# Finding a crystal with a given density among crystals that contain lithium

Here we search for a density of 8.61 g/cm³, within 0.20 g/cm³, among 9 crystals that contain lithium. Candidates are calculated one at a time with PBE in VASP. We already know the mean atomic mass of all candidates. They are listed below.

| candidate | structure | mean atomic mass (u) |
|---|---|---|
| LiBH3 | Pm | 4 |
| Li3Ge4N | I4/mmm | 41 |
| Li2GeAs2 | I4/mmm | 47 |
| LiRe3 | Fm-3m | 141 |
| BaLi2S2 | P2_1/m | 43 |
| LiHgS | P4/nmm | 80 |
| LiSm | rock salt | 79 |
| LiPb2 | P-3m1 | 140 |
| LiRu | R-3m | 54 |

Among crystals that contain lithium, earlier results show the density mostly rising with the mean atomic mass: a higher mean atomic mass usually means a higher density. This guides the search.

Starting with LiSm, we get a density of 4.40 g/cm³. Too low. Next is LiPb2, whose mean atomic mass is higher, at 140 u. Its result is 8.52 g/cm³. That is close enough to the target of 8.61 g/cm³, so the search ends with this crystal after two runs.